Matching a target shear modulus within crystals of space group P31m that contain sulfur

Among 15 crystals of space group P31m that contain sulfur, we look for one with a shear modulus of 30.9 GPa within 0.7 GPa, calculating candidates one at a time with PET-OMAD-S in UPET 0.3.1. Previously calculated mean nearest-neighbour distances of the candidates are given in the table below.

\begin{tabular}{lr}
\hline
candidate & mean nearest-neighbour distance (Å) \\
\hline
Zn2CdHg3Se3S3 & 2.44 \\
MgZn3Cd2Se3S3 & 2.43 \\
Zn6TeS5 & 2.34 \\
Cd3Hg3TeSe2S3 & 2.57 \\
AlGa2Ag3S6 & 2.40 \\
Cd6SeS5 & 2.53 \\
Zn6Te5S & 2.50 \\
Cd6Se5S & 2.59 \\
Zn3Hg3TeSe2S3 & 2.42 \\
Mg6Te2SeS3 & 2.52 \\
Al2GaAg3S6 & 2.40 \\
Mg2Zn3CdSe3S3 & 2.42 \\
Zn6Te2SeS3 & 2.39 \\
Cd3Hg3Te2SeS3 & 2.59 \\
Cd6TeSe2S3 & 2.57 \\
\hline
\end{tabular}

Earlier results for crystals of space group P31m that contain sulfur show that those with a larger mean nearest-neighbour distance mostly have a lower shear modulus, which guides the choice.

1. The search begins with Cd6SeS5, with a shear modulus of 16.1 GPa.
2. Too low. The next candidate has a smaller mean nearest-neighbour distance: Zn6TeS5, at 2.34 Å, gives 31.2 GPa.

This crystal matches the target of 30.9 GPa within tolerance and is the one sought, found after two runs.